This section looks for a crystal among 8 crystals with the Heusler structure whose minimum optical phonon frequency is 119 cm⁻¹, within 3 cm⁻¹. Candidates are calculated one after another with PBEsol in VASP.

Listed below is the mean nearest-neighbour distance of the candidates, as found in earlier calculations.

| candidate | mean nearest-neighbour distance (Å) |
|---|---|
| NaSrHg2 | 3.294 |
| ScInNi2 | 2.679 |
| TiNi2Sn | 2.615 |
| MgCu2Ge | 2.629 |
| ScInPt2 | 2.818 |
| AlCu2Au | 2.602 |
| TaGaPt2 | 2.737 |
| ScInPd2 | 2.809 |

Within crystals with the Heusler structure, earlier results point to a lower minimum optical phonon frequency for those with a larger mean nearest-neighbour distance, in most cases. This serves as a guide in the search.

The search begins with AlCu2Au, which gives 154 cm⁻¹.

With the result too high, ScInPd2 follows, having a larger mean nearest-neighbour distance of 2.809 Å. It gives 97 cm⁻¹.

The last two results, joined by a straight line, point to a mean nearest-neighbour distance near 2.729 Å. Next is TaGaPt2, whose mean nearest-neighbour distance of 2.737 Å is the closest remaining. The result is 32 cm⁻¹.

The result for TaGaPt2 moved away from the target, against the rule of thumb, so mean nearest-neighbour distance is not all that counts. The search goes on. Since the value is below the target, a candidate with a smaller mean nearest-neighbour distance is chosen: TiNi2Sn, at 2.615 Å. Its result is 117 cm⁻¹.

Here the search is complete. This is the crystal that matches 119 cm⁻¹.